**Selecting from crystals of space group P3m1 that contain germanium by density of states near the Fermi level**

The target is a density of states near the Fermi level of 1.158 states/eV per atom, with a tolerance of 0.010 states/eV per atom. We compute candidates from 11 crystals of space group P3m1 that contain germanium one after the other, using PBE in SIESTA. The table below lists the volume per atom of each candidate from earlier calculations.

```
candidate  volume per atom (Å³)
SiGe3Sn4                 29.947
SiGe3Pb2                 30.026
Si3Ge2Sn                 24.351
Ge4SnC3                  16.575
MgGeSbN                  21.761
Ge4PbC3                  17.325
Mo2GeSn                  20.886
Co7SiGe                  11.234
SiGe4C3                  15.154
Si3Ge4Pb                 24.927
Cu7SiGe                  12.449
```

Among crystals of space group P3m1 that contain germanium, a larger volume per atom has mostly gone together with a lower density of states near the Fermi level in earlier results, and the search makes use of this.

The search opens with Ge4SnC3. Its density of states near the Fermi level is 0.213 states/eV per atom. To raise the result, we pick Co7SiGe, whose volume per atom is smaller at 11.234 Å³. The calculation gives 1.163 states/eV per atom. This crystal is the one the search looks for, and the search ends after two runs.